## Screening crystals of space group I-4 for a given effective hole mass

Sought: a crystal among 11 crystals of space group I-4 with an effective hole mass of 1.97 mₑ, to within 0.08 mₑ. Calculations use r2SCAN in the unnamed plane-wave code, one candidate after another. The following values of minimum direct gap for the candidates come from earlier calculations.

```json
[
  {"candidate": "Sc2TaBiO8", "minimum direct gap (eV)": 2.15},
  {"candidate": "CaCdSn2P4", "minimum direct gap (eV)": 1.12},
  {"candidate": "SrCdSn2P4", "minimum direct gap (eV)": 0.63},
  {"candidate": "LiPbBO4", "minimum direct gap (eV)": 2.16},
  {"candidate": "MgCdSn2P4", "minimum direct gap (eV)": 1.32},
  {"candidate": "Ga2CdSe4", "minimum direct gap (eV)": 1.95},
  {"candidate": "LiIn2CuS4", "minimum direct gap (eV)": 1.15},
  {"candidate": "InCu2BSe4", "minimum direct gap (eV)": 0.96},
  {"candidate": "LaYV2O8", "minimum direct gap (eV)": 3.32},
  {"candidate": "YV2AlO8", "minimum direct gap (eV)": 2.46},
  {"candidate": "NaGa2AgTe4", "minimum direct gap (eV)": 1.19}
]
```

The choice rests on earlier results for crystals of space group I-4, in which a larger minimum direct gap mostly comes with a larger effective hole mass.

Calculated first, LiPbBO4 gives an effective hole mass of 2.55 mₑ. That is too high, so a crystal with a smaller minimum direct gap comes next: MgCdSn2P4, with 1.32 eV. It gives 0.27 mₑ. The last two results, joined by a straight line, suggest a minimum direct gap of about 1.95 eV. Among the remaining crystals, Ga2CdSe4 at 1.95 eV is closest. It gives 0.39 mₑ. The result is too low. Next is Sc2TaBiO8, whose minimum direct gap is larger at 2.15 eV, and it gives 1.98 mₑ. Its result matches the target of 1.97 mₑ within the tolerance, and the search stops after four runs.